**Which of the crystals that contain zirconium has the density we want**

Among 13 crystals that contain zirconium, which one has a density of 5.983 g/cm³, within 0.300 g/cm³? We calculate the density one candidate at a time with PBE in the unnamed plane-wave code. We already know the mean atomic mass of all the candidates:

```
candidate           mean atomic mass (u)
ZrTl2F (I4/mmm)                   129.75
Zr3S (P6_322)                      76.43
ZrH6 (Cmm2)                        13.90
Zr2Si3 (P-4m2)                     53.34
ZrO3 (P2_1/m)                      34.81
ZrSi3 (Cu3Au type)                 43.87
Ca3Zr2N (P4/mmm)                   52.78
ZrF2 (I4_1/amd)                    43.07
Zr3SiF2 (P6/mmm)                   56.63
ZrP2 (P6/mmm)                      51.06
Zr3Si2 (R-3m)                      65.97
Zr2Pb2O3 (I4/mmm)                  92.12
ZrH5 (P-3m1)                       16.04
```

Among earlier results for crystals that contain zirconium, those with a higher mean atomic mass mostly have a higher density, so that is what guides the choice here.

First up is ZrH5, which gives 2.046 g/cm³. Since that is too low, Zr3Si2, with a higher mean atomic mass of 65.97 u, is next. Result: 5.199 g/cm³. Following a straight line through the last two results lands at a mean atomic mass near 78.39 u. Zr3S, at 76.43 u, is the nearest remaining match, and it gives 5.817 g/cm³. This is the one we wanted, and the search ends after three runs.